We looked for the strain along [110] under uniaxial stress that brings the density of YPdBi (half-Heusler) to 8.76 g/cm³ (tolerance 0.01 g/cm³), calculating with PBE in GPAW. The settings open to us are limited to 0, +1, +2 and +3 %.

We started at 0 %, which gives 8.84 g/cm³.

Stretching a crystal usually lowers its density, as is well established. With the value too high, the search moves to +2 % and obtains 8.77 g/cm³.

That meets the tolerance, and the search finishes after two runs.